Finding a crystal with a chosen effective electron mass among crystals that contain arsenic

We have 16 crystals that contain arsenic and want the one whose effective electron mass is 0.331 mₑ, give or take 0.020 mₑ. Each candidate is calculated separately with PBEsol in CP2K.

Here are the band gaps of the candidates, taken from calculations done before:

| candidate | band gap (eV) |
|---|---|
| Al8In2Sb2As3P5 (Cm) | 0.4 |
| Al6GaAs6P (Imm2) | 1.3 |
| Al8In2As5P5 (Cm) | 1.1 |
| Mg2GeSnAs4 (I-4) | 0.4 |
| Zn2SiGeAs4 (I-4) | 0.4 |
| Nb2Fe2SbAs (P-4m2) | 0.4 |
| Al8In2Sb4AsP5 (Cm) | 0.4 |
| Li4Zn3CdAs4 (P-43m) | 0.4 |
| SiSbAsO7 (P6_3) | 1.9 |
| K4Ag2BiAs (Amm2) | 1.0 |
| SrZn2AsP (P3m1) | 0.4 |
| Cd2SiGeAs2P2 (C2) | 0.6 |
| Si2Sb3AsO14 (P3) | 1.6 |
| Sr2CaAsBr3 (P4/mmm) | 1.3 |
| Ga3AlAs4 (Pmm2) | 0.5 |
| Al4SbAsP2 (Pmm2) | 0.5 |

A rule of thumb from earlier work on crystals that contain arsenic: where the band gap is larger, the effective electron mass is mostly larger. This guides the choice here.

1. The first candidate is K4Ag2BiAs, and its effective electron mass comes out at 0.234 mₑ.
2. We are below the target, so I chose Al6GaAs6P, which has a larger band gap (1.3 eV). The calculation gives 0.404 mₑ.
3. A linear estimate from the last two results suggests a band gap of about 1.2 eV. Among those left, Al8In2As5P5 is closest with 1.1 eV. Its result is 0.345 mₑ.

So this crystal is the one, found after three runs.